**Setting the biaxial strain in the (0001) plane to match a wanted longitudinal speed of sound for ZnS (wurtzite)**

Goal of this workflow: a longitudinal speed of sound of 5.530 km/s (within 0.010 km/s) for ZnS (wurtzite), reached by adjusting the biaxial strain in the (0001) plane. Each run is a PBEsol calculation in Quantum ESPRESSO 7.5. Only the following settings are available for runs: -3, -2, -1 and 0 %.

Our first setting is -3 %, which gives 5.606 km/s. With the first run at the end of the range already too high, every remaining candidate lies on one side. The workflow picks -1 % and obtains 5.501 km/s. The last two results, joined by a straight line, point to about -1.6 %. Running at the nearest available setting, -2 %, gives 5.549 km/s. The closest result is 5.549 km/s, from -2 %, but it is still outside the tolerance. The target 5.530 km/s lies between the results for the neighbouring settings -2 % and -1 %, and a linear estimate places it at about -1.6 %.

The table below lists every run described above, in the order they were carried out.

```
strain (%)  longitudinal speed of sound (km/s)
-3                                       5.606
-1                                       5.501
-2                                       5.549
```